Which of 11 films that contain barium has an ionisation energy of 8.02 eV, within 0.10 eV? To find out, I calculated the ionisation energy of the candidates one at a time with HSE06@PBE in GPAW 26.7.0. The structures were not relaxed in these calculations but had been relaxed with PBE before.

As a starting point, here are the band gaps of the candidates from earlier calculations.

| candidate | crystal structure | film | band gap (eV) |
|---|---|---|---|
| BaSrF4(11-20) | R-3m | 6.5 Å | 7.172 |
| BaAg2SnSe4(010) | I222 | 11.6 Å | 1.903 |
| Ba2SnO4(001) | I4/mmm | 6.7 Å | 3.597 |
| BaZnPF(100) | P4/nmm | 6.3 Å | 1.532 |
| BaGeF6(11-20) | R-3m | 7.5 Å | 8.081 |
| BaS2(010) | C2/c | 4.8 Å | 2.954 |
| BaPbCl4(110) | – | 10 Å, Pb at the surface | 4.813 |
| BaAg2SnS4(001) | I222 | 4.2 Å | 3.018 |
| BaHgO2(11-20) | R-3m | 4.2 Å | 4.166 |
| BaTe(110) | rock salt | 22.6 Å | 2.003 |
| BaSiN2(001) | Cmce | 7.7 Å | 2.689 |

In earlier results for films that contain barium, the band gaps and ionisation energies mostly rise together, a larger band gap going with a higher ionisation energy. I used this when choosing among the candidates.

The first calculation, for BaTe(110), gave 4.45 eV. As the value was too low, I moved to BaPbCl4(110), whose band gap of 4.813 eV is larger. It gave 7.80 eV. The result being too low, the next candidate was BaSrF4(11-20), which has a larger band gap (7.172 eV). It gave 7.97 eV. This is the crystal I was looking for, so the search ends here.